For Sc2PBr (P4/mmm), I searched for the pressure that gives a lattice parameter a of 4.68 Å within 0.01 Å, using rSCAN in VASP. There are no runs outside 0, 4, 8 and 12 GPa, so intermediate settings cannot be checked.

Starting at 0 GPa gives 4.74 Å. The last value is too high, and pressure usually shortens the lattice parameters. The next setting is therefore 4 GPa, with a result of 4.68 Å. That is within the tolerance of the target, so the search stops here after two runs.